### Finding the strain along [001] under uniaxial stress that gives AlSb (zinc blende) the wanted volume per atom

At which strain along [001] under uniaxial stress does the volume per atom of AlSb (zinc blende) reach 29.64 Å³, within 0.02 Å³? We answer this with PBEsol+SOC calculations in VASP. We pick the answer from -1.5, 0, +1.5 and +3 %, because those are the only settings we can run.

We start at 0 % and get 29.35 Å³. The current value is too low. Physics tells us that stretching a crystal usually gives it more volume. On that basis we pick +3 % next and get 29.65 Å³. The run at +3 % gives 29.65 Å³ and so meets the target of 29.64 Å³.